For GaIn2Sb2P (I-4m2), we search for the share of In replaced by Al that gives a lattice parameter c of 17.753 Å within 0.050 Å, calculating each setting with r2SCAN in the unnamed plane-wave code. Keep in mind that calculations are available only at 0, 25, 50, 75 and 100 %, so the answer has to be one of these settings.

The calculation at 50 % comes out at 18.124 Å. Too high. To learn which direction helps, we make a second run at 75 % and obtain 17.933 Å.

Drawing a straight line through the last two results, we expect the target at about 99 %. The nearest setting we can use is 100 %, and it gives 17.731 Å. That is close enough to the target of 17.753 Å, and the search ends after three runs.